For LaCo2Ge2 (I4/mmm), the question is which biaxial strain in the (001) plane gives a density of states near the Fermi level of 0.881 states/eV per atom, within 0.020 states/eV per atom. Calculations with PBE, run in FLEUR MaX-R8.1, are used to answer it. For this question, results exist at -2.25, -1.5, -0.75 and 0 % only.

Run one is made at 0 %. It gives 0.913 states/eV per atom. The search began at one boundary of the settings, where the value proved too high. Moving to the only side left, it tries -1.5 % and finds 0.764 states/eV per atom. The target lies between the results at -1.5 % and 0 %, so the next run is at -0.75 %, between the two. It gives 0.836 states/eV per atom. The target of 0.881 states/eV per atom lies between the results for -0.75 % and 0 %, which are neighbouring settings, but neither result is within the tolerance. The closer of the two is 0 %, at 0.913 states/eV per atom. A straight line between the two results reaches the target at about -0.31 %.